Which of 8 crystals of space group Pm that contain bromine has an effective electron mass of 0.71 mₑ, within 0.02 mₑ? To answer this, the effective electron mass was calculated one candidate at a time using r2SCAN in VASP 6.6.1. From earlier calculations, the band gap is available for every candidate, as shown in the following table.

```
candidate	band gap (eV)
CsRbGe2Br6	3.5
Ca2Br3Cl	5.1
La2C2BrN4Cl	3.7
Bi4Se4IBr3	1.8
CsKGe2Br6	3.5
Cs4Pb4I9Br3	2.8
Bi4Se4I3Br	1.8
CsNaGe2Br6	3.4
```

Among crystals of space group Pm that contain bromine, previous results suggest that when the band gap is larger, the effective electron mass is mostly larger too, so this relation was used to select candidates.

1. I started with La2C2BrN4Cl, and its effective electron mass comes out as 2.06 mₑ.
2. Since the result is too high, I chose a crystal with a smaller band gap next, namely Bi4Se4IBr3 (1.8 eV), and it gives 0.35 mₑ.
3. As this is too low, a crystal with a larger band gap was needed, so Cs4Pb4I9Br3 (band gap of 2.8 eV) came next and gave 0.72 mₑ.

This value is sufficiently close to the target, so this crystal is the one the search was aiming for.